In this protocol the number of layers is varied until the ionisation energy of Ge2SeS (P2_1/m), calculated with rev-vdW-DF2 in VASP 6.6.1, matches 4.893 eV within 0.005 eV. The setup permits computations at 1, 2, 3 and 4 layers, and no further settings are included in the series.

The search opens with a run at 2 layers, which gives 4.882 eV.

The result lies below the target. One run alone does not reveal the direction in which to move, so we try 3 layers next and obtain 4.883 eV.

Since the previous step was in the right direction but too short, we proceed to 4 layers, where the result is 4.896 eV.

The result therefore agrees with the target of 4.893 eV within the tolerance, and no further runs are needed.